Search over biaxial strain in the (001) plane for a target band gap in InHF2 (P4/mmm)

This search looks for the biaxial strain in the (001) plane that brings the band gap of InHF2 (P4/mmm) to 1.19 eV within 0.01 eV. All runs use PBE in GPAW. Before these calculations, all structures were relaxed with PBEsol. Runs are possible at -2.4, -1.6, -0.8 and 0 % only, so the answer has to be one of these settings.

At 0 %, the first run yields 1.03 eV.

With the first setting already at the limit of the range and its result too low, every remaining candidate lies on one side. Next in line is -0.8 %, with a result of 1.08 eV.

According to a straight line through the two latest runs, the target should be met near -2.56 %. The nearest setting, -2.4 %, gives 1.18 eV.

This is within the tolerance, and the search ends after three runs.

For reference, each run described above appears in the following table, in order of execution.

| strain (%) | band gap (eV) |
|---|---|
| 0 | 1.03 |
| -0.8 | 1.08 |
| -2.4 | 1.18 |